For ZnPtO3 (Cmcm), the pressure giving a lattice parameter b of 9.43 Å within 0.01 Å is searched for, using r2SCAN as implemented in VASP. The settings considered here are restricted to 0, 2, 4 and 6 GPa.

The search is begun at 0 GPa, where 9.54 Å is found. It is known that pressure usually shortens the lattice parameters. With the current value too high, the calculation was therefore repeated at 4 GPa, which yielded 9.47 Å. A straight line through the last two runs reaches the target at about 6.3 GPa. The nearest available setting, 6 GPa, gives 9.43 Å. With this value, the target of 9.43 Å is met within the tolerance, so the search was ended after three runs.

The following table gathers every run reported here, in order of execution.

| pressure (GPa) | b (Å) |
|---|---|
| 0 | 9.54 |
| 4 | 9.47 |
| 6 | 9.43 |